Crystals of space group I-4m2: identification of a crystal with a target minimum direct gap

This section searches 10 crystals of space group I-4m2 for a minimum direct gap of 4.000 eV, within 0.100 eV. Calculations are done individually with VASP, using r2SCAN. Structures were taken from a prior relaxation with PBE. The table below gives the mean atomic mass for each candidate.

```
candidate    mean atomic mass (u)
Zn4CdTe5                      101
AlGa2SbAs2                     73
TaSi2BiO8                      48
ZrHfGe2O8                      45
Y2GeS4                         54
Zn5Te2S3                       68
Si2Ge3Sn                       65
Zr2TiSiO8                      32
Zn5TeSe4                       77
Cd3Hg2Te4Se                   133
```

Earlier results for crystals of space group I-4m2 show that those with a higher mean atomic mass mostly have a smaller minimum direct gap. This guides the choice of candidates.

1. AlGa2SbAs2 is calculated first and gives 0.520 eV.
2. Too low. Moving to a lower mean atomic mass, the next run is Zr2TiSiO8 (mean atomic mass 32 u), with a result of 3.959 eV.

With this result the target of 4.000 eV is met. This is the crystal sought.